# Finding the biaxial strain in the (100) plane that gives ZrHf2TiSe6S2 (Cm) the wanted in-plane stress

The question addressed here is at which biaxial strain in the (100) plane the in-plane stress of ZrHf2TiSe6S2 (Cm) reaches -2.410 GPa, within 0.200 GPa, and calculations with VASP at the r2SCAN+D3(BJ) level are used to answer it. Calculations are available only at -1.5, -0.75, +0.75 and +1.5 %, so the answer has to be drawn from these settings.

At -0.75 %, the initial calculation yields -1.167 GPa.

The result so far was too high, and since more stretching needs more tensile stress, the next run used -1.5 %, which gave -2.360 GPa.

Since this meets the target of -2.410 GPa within the tolerance, the search ended here, having required two runs in all.